# NiIrSi2 (Pmn2_1): solving for the biaxial strain in the (001) plane at a given strain normal to the plane

Find the biaxial strain in the (001) plane for which the strain normal to the plane of NiIrSi2 (Pmn2_1) is -2.78 %, to within 0.30 %. The strain normal to the plane comes from PBE calculations in GPAW 26.7.0. The available settings are -3, -1.5, +1.5 and +3 %. There are no runs at any other setting.

The first run is at -1.5 % and gives 1.44 %.

The value so far is too high. Since a crystal that is stretched in a plane usually gets thinner across it, the next setting to try is +3 %, on the side that this points to. It gives -2.75 %.

That is close enough to -2.78 %, within the tolerance, so the search ends after two runs.